Among 13 crystals of space group P-3m1, we look for one with a minimum optical phonon frequency of 178 cm⁻¹, within 6 cm⁻¹. The minimum optical phonon frequency is calculated with PBEsol in VASP 6.6.1 for one candidate after another. Earlier calculations have already provided the volume per atom for all candidates. They are collected in the following table.

```
candidate   volume per atom (Å³)
In3Ag2                     22.27
TaMoN2                     10.21
CaZn2N2                    12.13
SrMg2Bi2                   31.35
BaCaLi2As2                 22.91
Ti2CN4                     10.34
Sc2O3                      10.87
TaNb2C3                    10.99
YbYAl2O6                   11.43
VMoN2                       9.13
NbMoN2                     10.18
Na2PdC2                    17.94
MgCd2O3                    11.82
```

Earlier results for crystals of space group P-3m1 show that those with a larger volume per atom mostly have a lower minimum optical phonon frequency. We use this to guide the choice. First we calculate TaNb2C3 and find 125 cm⁻¹. We fall short of the target, so the next candidate is VMoN2, with a smaller volume per atom of 9.13 Å³. Its result is 233 cm⁻¹. The last two results, joined by a straight line, reach the target at a volume per atom of roughly 10.08 Å³. NbMoN2, with 10.18 Å³, is the nearest candidate left, and its result is 198 cm⁻¹. Too high, then, and so the next candidate should have a larger volume per atom. We take Sc2O3 (10.87 Å³) and find 187 cm⁻¹. The search stops here without finding the crystal. The rule we followed, together with what we have computed, points to a volume per atom between 10.87 Å³ and 10.99 Å³, but no candidate left to try has a value there. Of the crystals examined, Sc2O3 came nearest, with 187 cm⁻¹.